Among 11 crystals of the CsCl type, which one has a longitudinal speed of sound of 6.0 km/s, to within 0.2 km/s? Candidates are calculated one after the other with r2SCAN in VASP.

Earlier calculations provide the mean nearest-neighbour distance for every candidate, as summarised in the following table.

```
candidate  mean nearest-neighbour distance (Å)
ThP                                     3.0807
LaMg                                    3.4454
LuAg                                    3.0561
BaHg                                    3.5996
FeSi                                    2.3626
RbAu                                    3.5499
CaHg                                    3.2581
FeCo                                    2.4574
HfPt                                    2.8666
TiOs                                    2.6702
SrHg                                    3.4369
```

Earlier results for crystals of the CsCl type show that those with a larger mean nearest-neighbour distance mostly have a lower longitudinal speed of sound. This relation is used to guide the choice of candidates.

The search begins with FeSi. Its longitudinal speed of sound is calculated to be 8.0 km/s.

Since the result exceeds the target, the next candidate should have a larger mean nearest-neighbour distance. HfPt, at 2.8666 Å, is selected and yields 3.8 km/s.

From the last two results, a linear estimate indicates a mean nearest-neighbour distance of approximately 2.6026 Å. The next candidate is therefore TiOs (2.6702 Å), with the result 5.9 km/s.

With this result the search is complete after three runs. The crystal matches 6.0 km/s within the tolerance.